Target maximum zone-centre phonon frequency without LO shift among crystals of space group P2

Among 14 crystals of space group P2, we look for one with a maximum zone-centre phonon frequency without LO shift of 397.3 cm⁻¹ within 20.0 cm⁻¹. The maximum zone-centre phonon frequency without LO shift is calculated for one candidate at a time with MACE-MPA-0 in MACE 0.3.16. The table below gives the mean nearest-neighbour distance of each candidate. All values come from earlier calculations.

| candidate | mean nearest-neighbour distance (Å) |
|---|---|
| LaYTaNbO8 | 2.006 |
| Ti2Al5Ni | 2.689 |
| Hf3SiGe2O12 | 1.774 |
| ScNb2InO8 | 1.974 |
| MgZrTa2O8 | 1.970 |
| Zr2TiVSi8 | 2.542 |
| LaScTa2O8 | 1.990 |
| NbSiO4 | 1.706 |
| LaYTa2O8 | 2.006 |
| HfSiGeS6 | 2.203 |
| YTaNbAlO8 | 1.946 |
| HfSiGeSe6 | 2.366 |
| Ba2ZnHgO4 | 2.163 |
| LuScTa2O8 | 1.974 |

The choice of candidates is guided by earlier results for crystals of space group P2. In these, the maximum zone-centre phonon frequency without LO shift is mostly lower when the mean nearest-neighbour distance is larger. Candidate 1 is Ti2Al5Ni. Its maximum zone-centre phonon frequency without LO shift is 306.3 cm⁻¹. Since the value is too low, Zr2TiVSi8 is taken next for its smaller mean nearest-neighbour distance of 2.542 Å. The result is 364.1 cm⁻¹. The last two results, joined by a straight line, point to a mean nearest-neighbour distance of about 2.458 Å. HfSiGeSe6 is nearest among those left (2.366 Å) and gives 395.1 cm⁻¹. The crystal therefore meets the target. No further candidates were examined.